Task: find the biaxial strain in the (001) plane at which Ag3SnP7 (P2_1/m) has a volume per atom of 20.95 Å³ ± 0.05 Å³, using r2SCAN in VASP. Runs can be done only at 0, +1, +2 and +3 %.

A first calculation at 0 % yields 20.02 Å³. The current result is too low. Because stretching a crystal usually gives it more volume, the step goes to +1 %. It gives 20.33 Å³. From a straight line through the last two points, the target lies at about +3.0 %. At +3 %, the nearest available setting, the run gives 20.98 Å³. The result is close enough to 20.95 Å³, and the search ends here.